Which of 11 crystals that contain sulfur has a density of 4.66 g/cm³, within 0.07 g/cm³? The density is calculated with PBE in VASP 6.6.1, one candidate at a time. Known mean atomic mass for all candidates:

```
candidate  structure  mean atomic mass (u)
Li2BiSbS4     P4/mmm                 59.11
TiAg2WS6          R3                 63.98
CrPS2O2         Cmmm                 29.85
Nb3SnS8        P-4m2                 54.49
Zr3TiS2O6         Pm                 40.14
CaTi4S8         R-3m                 37.54
Zn4SnS5          R3m                 54.05
SiS2           I-42d                 30.74
ZrTiGe2S8       Immm                 45.07
Mg2ScTaS6      Fm-3m                 46.69
Ag2GeS3           Cc                 64.09
```

Earlier results for crystals that contain sulfur show that those with a higher mean atomic mass mostly have a higher density. Used this to choose the next candidate.

Started with SiS2. Its density comes out at 2.21 g/cm³. The value is too low, so the next pick has a higher mean atomic mass. TiAg2WS6, with 63.98 u, gives 5.35 g/cm³. A straight line through the last two results puts the target at a mean atomic mass of about 56.68 u. Nearest of those left is Nb3SnS8, at 54.49 u, and it gives 4.58 g/cm³. Going to a higher mean atomic mass because the value is too low: Li2BiSbS4, mean atomic mass 59.11 u, result 4.66 g/cm³. This is the crystal sought (target 4.66 g/cm³). Search stopped after four runs.